# Which biaxial strain in the (0001) plane brings the volume per atom of ScAl3O6 (R3) to its target value

Our aim was to locate the biaxial strain in the (0001) plane at which ScAl3O6 (R3) has a volume per atom of 9.38 Å³, allowing a deviation of 0.01 Å³, and we did this through a series of MACE-MPA-0 calculations in MACE 0.3.16. Only the settings -1.5, -1, -0.5 and 0 % were available for runs, and no values between them have been computed.

We began at 0 % and obtained 9.44 Å³.

Since stretching a crystal usually gives it more volume, and the value found so far was too high, the search shifted to -0.5 %, where the result was 9.38 Å³. The result matches the target of 9.38 Å³ within the tolerance, and with two runs made the search was finished.